Target: a volume per atom of 12.739 Å³ ± 0.030 Å³ for SrSnO3 (cubic perovskite). The setting varied is pressure, and each run is an r2SCAN calculation in VASP 6.6.1. The available settings are limited to 0, 2.5, 5 and 10 GPa.

A first calculation at 0 GPa returns 13.453 Å³.

The current value is too high, and pressure lowers the volume per atom. The search therefore continued with 5 GPa, which produced 13.081 Å³.

On a straight-line estimate the target falls at about 9.6 GPa, so the next run is at the nearest setting, 10 GPa. It gives 12.759 Å³.

The result falls within the tolerance, which completes the search.

Below is a complete list of the runs described in this section, in chronological order.

```json
[
  {"pressure (GPa)": 0, "volume per atom (Å³)": 13.453},
  {"pressure (GPa)": 5, "volume per atom (Å³)": 13.081},
  {"pressure (GPa)": 10, "volume per atom (Å³)": 12.759}
]
```